# Finding the share of In replaced by Ga that gives InSb (zinc blende) a target lattice parameter a

The aim is to find the share of In replaced by Ga that brings the lattice parameter a of InSb (zinc blende) to 6.3563 Å, within 0.0200 Å. Each run is an LDA calculation in CP2K. For reference, the available settings are 0, 25, 50, 75 and 100 %, and no others.

The first run, at 50 %, gives 6.2646 Å.

The value is below the target, and a single run cannot tell the direction, so we try 75 % next. The result is 6.1641 Å.

A straight line through the last two runs reaches the target at about 27 %. The nearest available setting is 25 %, which gives 6.3646 Å.

That is close enough to the target of 6.3563 Å, and the search stops here.